We want to find the strain along [0001] under uniaxial stress at which Mg2ZnO3 (P-3m1) has a minimum direct gap of 3.19 eV, give or take 0.01 eV. To find it, we run PBEsol calculations in VASP 6.6.1. The available settings are limited to -3, -2, -1 and 0 %.

We start at 0 % and get 3.13 eV.

The value from the first run, made at one end of the range of settings, is too low. The remaining candidates all lie on one side of it. Taking -2 % next, we get 3.25 eV.

The last two runs, joined by a straight line, put the target at roughly -1.0 %. At -1 %, the closest setting to that, the result is 3.19 eV.

This is close enough to the target, and no further runs are needed.

For reference, here are all of these runs again, in the order they were carried out.

| strain (%) | minimum direct gap (eV) |
|---|---|
| 0 | 3.13 |
| -2 | 3.25 |
| -1 | 3.19 |